**Finding a crystal of the desired effective hole mass among crystals that contain sulfur**

The question was which of 13 crystals that contain sulfur had an effective hole mass of 0.53 mₑ, within 0.01 mₑ. The effective hole mass was calculated with MVS in VASP 6.6.1, one candidate at a time. Relaxation of the crystal structures had been carried out earlier, with r2SCAN.

Previous calculations supplied the minimum direct gap of all candidates, which are set out in the following table.

| candidate | minimum direct gap (eV) |
|---|---|
| NaGaS2 (I-42d) | 4.0 |
| GaAuS2 (I-42d) | 1.1 |
| Be2InCuS4 (I-42m) | 2.6 |
| Al2Cu2TeS3 (C2) | 1.9 |
| GaTlCu2S4 (I-42m) | 0.3 |
| GaCu2BS4 (I-42m) | 1.4 |
| Be2GaCuS4 (I-42m) | 3.0 |
| ScGaCu2S4 (I-42m) | 1.6 |
| Ga2CuAsS2 (I-4m2) | 0.9 |
| AlGaAg2S4 (I-42m) | 2.1 |
| La4TeSO4 (Cmmm) | 3.1 |
| LiGaS2 (I-42d) | 4.2 |
| GaAg2BiS4 (I-42m) | 1.5 |

Among crystals that contain sulfur, a larger minimum direct gap had mostly gone with a larger effective hole mass in earlier results. The choice of candidates followed this trend.

The first candidate was Ga2CuAsS2, whose effective hole mass came out at 0.45 mₑ.

The value lay below the target. The next candidate therefore had a larger minimum direct gap: GaAuS2, with 1.1 eV, which gave 0.50 mₑ.

Too low a value led to GaCu2BS4, whose minimum direct gap of 1.4 eV was larger. The calculation gave 0.53 mₑ.

This crystal matched the target, and the search was complete after three runs.